**Finding the pressure that gives Mg3Zn2O5 (I4/mmm) the wanted mean nearest-neighbour distance**

For Mg3Zn2O5 (I4/mmm), we search for the pressure that gives a mean nearest-neighbour distance of 2.13 Å, within 0.01 Å. Each run uses PBE in VASP. We can run the calculations only at 0, 5, 10 and 20 GPa.

We start at 5 GPa and get 2.10 Å. So far the result is too low. We know that pressure usually brings the atoms closer together, so the next run uses 0 GPa and gives 2.12 Å. The result falls within the tolerance, and we stop after two runs.